The basal-plane product of resistivity and mean free path of Ta (bcc) as a function of biaxial strain in the (001) plane

At which biaxial strain in the (001) plane does the basal-plane product of resistivity and mean free path of Ta (bcc) reach 4.010 ×10⁻¹⁶ Ω m², within 0.010 ×10⁻¹⁶ Ω m²? I answer this question with calculations using PBE in Elk. The atomic positions and cell shapes are those obtained by an earlier relaxation with PBEsol. Calculations are available only at the following settings: -1.5, -0.75, +0.75 and +1.5 %.

A first calculation at -0.75 % yields 4.064 ×10⁻¹⁶ Ω m². Being above the target, this result calls for a second run to establish the direction. At +1.5 % I obtain 4.303 ×10⁻¹⁶ Ω m². A linear estimate from the last two results places the target near -1.26 %. I therefore ran at -1.5 %, the closest setting available, which gives 4.016 ×10⁻¹⁶ Ω m². This lies within the tolerance of the target, so I end the search here, after three runs.